MACE-MPA-0 calculations in MACE are used to find at which biaxial strain in the (001) plane the volume per atom of SiGe (P2_1/m) equals 22.366 Å³, within 0.060 Å³. Calculations can be carried out only at the following settings: -2, -1, 0, +1 and +2 %.

A first run at 0 % yields 21.732 Å³.
At this stage the value is too low. Given that stretching a crystal usually gives it more volume, +2 % is the setting to try next, and it gives 22.352 Å³.
This is within the tolerance of the target, and the search ends.